Search over shear strain between [1-100] and [0001] for a chosen mean nearest-neighbour distance of Ti3Ta3Al2C4 (P-3m1)

Target: a mean nearest-neighbour distance of 2.2356 Å for Ti3Ta3Al2C4 (P-3m1), within 0.0020 Å. Calculations with PBEsol in the unnamed plane-wave code search over shear strain between [1-100] and [0001]. The search is limited to runs at 0, +1.5, +3 and +4.5 %.

At 0 %, the result is 2.2450 Å.
The first run used the extreme setting and gave a value that is too high, so only settings on one side remain. The next is +1.5 %, which gives 2.2343 Å.
That is close enough to 2.2356 Å, within tolerance, so no further run is made.
By interpolation, about +1.32 % would give exactly 2.2356 Å.